We look for a crystal with an ionisation energy of 5.54 eV, give or take 0.05 eV, among 13 sheets that contain antimony. Each candidate is calculated in turn with optB88-vdW in CP2K. We start from results that are already available. Earlier calculations give the following values of mean nearest-neighbour distance for the candidates.

| candidate | form | mean nearest-neighbour distance (Å) |
|---|---|---|
| Sb2Te3 | single layer | 3.09 |
| BiSb3S6 | single layer | 2.68 |
| Bi2Sb4Se9 | single layer | 2.88 |
| CdSnSb2S6 | single layer | 2.49 |
| BiSb5Se9 | single layer | 2.88 |
| Sb2Se3 | turned 180°, Se over a deeper Se | 2.88 |
| SbAsTe2Se | single layer | 2.94 |
| BiSb3Te6 | single layer | 3.08 |
| BiSbBr6 | single layer | 2.88 |
| BiSbTe2Se | single layer | 3.07 |
| BiSb3Se6 | single layer | 2.86 |
| Bi5SbTe9 | single layer | 3.12 |
| Bi5SbSe9 | single layer | 2.91 |

In sheets that contain antimony, as earlier results show, the ionisation energy mostly decreases as the mean nearest-neighbour distance becomes larger. This served as our guide in the search.

First we calculate BiSbBr6 and obtain 7.26 eV. Since the value is too high, the next choice is Bi5SbTe9, with a larger mean nearest-neighbour distance of 3.12 Å. Its result is 5.52 eV. This is the crystal we were looking for, so the search ends here.